**Progress on screening crystals of space group P6_3mc by minimum direct gap**

This search goes through 9 crystals of space group P6_3mc looking for a minimum direct gap of 3.846 eV, within 0.200 eV. We run mBJ in VASP 6.6.1 on one candidate at a time. For the geometry, we relied on structures relaxed earlier with r2SCAN. Here is the mean atomic mass of each candidate, which we already know:

```
candidate  mean atomic mass (u)
SrSnO3                     50.9
CaAlSbO                    51.2
HgS                       116.3
CaAlAsO                    39.5
Cd3TeSe2                  103.8
Al2BN3                     17.8
Mg3TeSe2                   59.7
SiGeO4                     27.5
SrPbO3                     68.6
```

Earlier results for crystals of space group P6_3mc show that those with a higher mean atomic mass mostly have a smaller minimum direct gap. We use this to guide the choice.

Starting with HgS, we get a minimum direct gap of 0.661 eV.

The result is below the target, so the next pick has a lower mean atomic mass. That is Mg3TeSe2, with 59.7 u, and it gives 2.930 eV.

The straight line through the last two results reaches the target at a mean atomic mass of about 36.9 u, so CaAlAsO, with 39.5 u, is next. It comes out at 3.581 eV.

Drawing a straight line through the two latest results, the target should sit at a mean atomic mass of roughly 31.3 u. Among those left, SiGeO4 is nearest at 27.5 u. Its result is 7.097 eV.

Here is where things stand: no remaining candidate has a mean atomic mass between 27.5 u and 39.5 u, which is the window the results and the search rule point to. The nearest value we found was 3.581 eV, for CaAlAsO. That closes the search.